A search through crystals that contain titanium for a wanted shear modulus

In this section I try to find which of 13 crystals that contain titanium has a shear modulus of 135.1 GPa to within 5.0 GPa, calculating the shear modulus of one candidate after another with PET-OMAD-S in UPET.

The table below gives the formation energy for each candidate, taken from earlier calculations.

| candidate | formation energy (eV/atom) |
|---|---|
| Ti2NbCN2 (Amm2) | −1.46 |
| HfTiTa2Si8 (Pm) | −0.54 |
| Ti3SiC2 (P6_3/mmc) | −0.93 |
| TiNbMo2 (F-43m) | −0.09 |
| Ti8V2C3N3 (P3m1) | −1.06 |
| TiTa2NbC4 (R3m) | −0.77 |
| TiRu5W4 (P4/mmm) | −0.04 |
| TiNb2CN2 (P3m1) | −1.22 |
| Hf2TiIrSi4 (Pm) | −0.67 |
| Ti4PdPt3SiSn3 (R3m) | −0.82 |
| ZrTi3Si4 (Pmmm) | −0.60 |
| HfTiNbC3 (I4mm) | −0.87 |
| Ti2NbVPdSi3 (Pmmm) | −0.55 |

For crystals that contain titanium, earlier results indicate that a higher formation energy usually goes together with a lower shear modulus. This helped in deciding which candidate to try.

The first candidate is Ti2NbCN2, whose shear modulus comes out as 159.4 GPa.

As this is too high, a crystal with a higher formation energy was needed, so TiNb2CN2 (formation energy of −1.22 eV/atom) came next and gave 140.0 GPa.

With a result of 140.0 GPa, TiNb2CN2 meets the target of 135.1 GPa, and the search was completed in two runs.